Which of the crystals of space group P3m1 had the wanted effective electron mass

Among 15 crystals of space group P3m1, one was sought with an effective electron mass of 0.207 mₑ, within 0.020 mₑ. The PBE calculations, run in the unnamed plane-wave code, took one candidate at a time. Earlier calculations had already given the minimum direct gap of each candidate, as listed below.

```
candidate     minimum direct gap (eV)
Zn3HgSeS3                       0.744
Al3GaIn2N6                      1.024
Si5GeC6                         3.111
YScInN3                         2.052
Zr2Si3C5                        0.898
ZnBe2Cd3Se5S                    0.701
Y2GaN3                          0.934
Al3InN4                         1.350
MgZnCdTe3                       0.973
Mg6TeSe5                        1.581
LaLuY2O6                        4.139
Cd4Pb2TeS5                      1.078
GeSn2Te2Se                      0.383
YAl3In2N6                       1.685
MgZn4CdO6                       0.431
```

This rule held for crystals of space group P3m1 in earlier results: those with a larger minimum direct gap mostly had a larger effective electron mass. It shaped the order of the search. First came Cd4Pb2TeS5, and its effective electron mass turned out to be 0.262 mₑ. Since the value was above the target, Y2GaN3 was tried next, with a smaller minimum direct gap of 0.934 eV. The result was 0.203 mₑ. This crystal met the target, and the search ended there.